This report tracks a search: we vary the biaxial strain in the (001) plane for Zn9Cd (Amm2) until its strain normal to the plane reaches -0.7 % within 0.2 %, calculating with PBEsol in VASP. At present the workflow accepts just the settings -1.5, -0.75, +0.75 and +1.5 %.

The first result is -1.7 %, at +1.5 %. The current value is too low, and a crystal that is stretched in a plane usually gets thinner across it. The next run therefore uses +0.75 % and returns -0.8 %. The value is close enough to -0.7 %, so no further runs follow.